Calculations with rev-vdW-DF2 in VASP 6.6.1 are used to find the pressure at which the mean nearest-neighbour distance of GaS (R-3m) matches 2.343 Å, with a tolerance of 0.002 Å. Runs were possible at 0, 1, 2 and 4 GPa only, and the discussion below is confined to these settings.

Beginning at 4 GPa, the first run returns 2.320 Å. At 2 GPa, the calculation gives 2.335 Å. This setting was selected because the preceding value was too low and because pressure usually brings the atoms closer together. The straight line defined by the last two results crosses the target at roughly 0.9 GPa. The run at 1 GPa, the nearest setting, gives 2.343 Å. This is sufficiently close to the target value of 2.343 Å, and the search ends here.